Target: a formation energy of −0.35 eV/atom ± 0.05 eV/atom. Candidates: 11 crystals of space group P-6m2 that contain nitrogen. Method: r2SCAN, VASP, one candidate per run. The candidates and their mean nearest-neighbour distance, as obtained in earlier calculations, are set out below.

| candidate | mean nearest-neighbour distance (Å) |
|---|---|
| Ta4WN5 | 2.215 |
| TiNbN2 | 2.179 |
| La2ZrS2N2 | 2.510 |
| La2HfS2N2 | 2.489 |
| W2Mo3N5 | 2.168 |
| HfTaN2 | 2.220 |
| W4Mo3N7 | 2.171 |
| TiTa2Nb2N5 | 2.210 |
| ZrMo3N4 | 2.194 |
| HfW5N6 | 2.167 |
| La2TiS2N2 | 2.424 |

Among crystals of space group P-6m2 that contain nitrogen, earlier calculations indicate that a larger mean nearest-neighbour distance usually goes with a lower formation energy, and the search is guided accordingly. TiTa2Nb2N5 is calculated first, giving a formation energy of −1.42 eV/atom. Too low. Moving to a smaller mean nearest-neighbour distance, the search takes HfW5N6, whose mean nearest-neighbour distance is 2.167 Å, and obtains −0.28 eV/atom. The last two results, taken on a straight line, point to a mean nearest-neighbour distance of about 2.170 Å. The next candidate is therefore W4Mo3N7 (2.171 Å), giving −0.30 eV/atom. This is the crystal that was sought, and the search ends.